The share of Li replaced by Na at which the lattice parameter a of Li2O (antifluorite) reaches 5.542 Å, within 0.040 Å, is sought by calculations with PBE in ABINIT 10.8.3. No settings other than 0, 12.5, 62.5, 87.5 and 100 % were considered in the runs.

A first run at 0 % gives 4.632 Å. A value that is too low was obtained in the first run, which used the extreme setting. Only one side is therefore left, and 12.5 % is run next, giving 4.795 Å. Linear estimation from the last two results gives about 70 %. At 62.5 %, the nearest setting available, 5.335 Å is obtained. A straight line through the last two runs reaches the target at about 82 %. The nearest available setting, 87.5 %, gives 5.527 Å. This is within the tolerance, and the search is ended.